This search looks for the biaxial strain in the (110) plane at which the strain normal to the plane of MnFe3 (P4/mmm) equals 1.24 %, to within 0.20 %. All runs are done with MEAM in LAMMPS 22 Jul 2025. The search is limited to the settings -2, -1, +1 and +2 %, since runs are possible there and nowhere else.

The first setting is +1 %, and it gives −1.06 %.
So far the result is too low. It is known that a crystal that is stretched in a plane usually gets thinner across it. This points to −1 % as the next setting, which gives 1.19 %.
That meets the target within the tolerance, so the search finishes with two runs.